The question addressed is at which share of Si replaced by Ge the volume per atom of SiPbC2 (P3m1) reaches 15.04 Å³, within 0.05 Å³. This is answered by PBE calculations in the unnamed plane-wave code. Calculations can be carried out only at the following settings: 0, 33.3, 66.7 and 100 %.

A first run was made at 100 %, giving 15.42 Å³.

The first run used an extreme setting and gave too high a value. The search can therefore proceed in one direction only, and 66.7 % is selected next. The result is 15.05 Å³. The tolerance is met, so the search is ended here.